The question is which pressure brings the product of resistivity and mean free path of Al2Pt (antifluorite) to 8.065 ×10⁻¹⁶ Ω m², within 0.010 ×10⁻¹⁶ Ω m². Calculations with PBEsol in the unnamed plane-wave code answer it. The set of possible settings is limited to 0, 1.5, 3 and 4.5 GPa.

Run one is at 0 GPa. It gives 8.219 ×10⁻¹⁶ Ω m². The first setting lay at the edge of the range. The resulting value was too high. The search could only continue in one direction. It continued with 3 GPa. The value there is 8.098 ×10⁻¹⁶ Ω m². A straight line through the last two runs reaches the target near 3.8 GPa. The nearest available setting is 4.5 GPa. It gives 8.042 ×10⁻¹⁶ Ω m². The search finds no suitable setting. 3 GPa and 4.5 GPa are adjacent, and 8.065 ×10⁻¹⁶ Ω m² lies between their results. Both miss the tolerance. The best of the two is 4.5 GPa, at 8.042 ×10⁻¹⁶ Ω m². A linear estimate places the target at about 3.9 GPa.